Target: a density of 8.511 g/cm³ ± 0.020 g/cm³ for Ta2O5 (Pmm2). Setting varied: biaxial strain in the (001) plane. Method: r2SCAN, run in VASP 6.6.1. Runs are possible only at the following settings: -3, -2, -1 and 0 %.

The search starts at 0 %, which gives 8.409 g/cm³. The result so far is too low. As stretching a crystal usually lowers its density, the search moves to -2 %, which yields 8.634 g/cm³. A linear estimate from the last two runs gives about -0.9 %. The next run uses the nearest setting, -1 %, and gives 8.523 g/cm³. The result is close enough to 8.511 g/cm³, and the search is complete after three runs.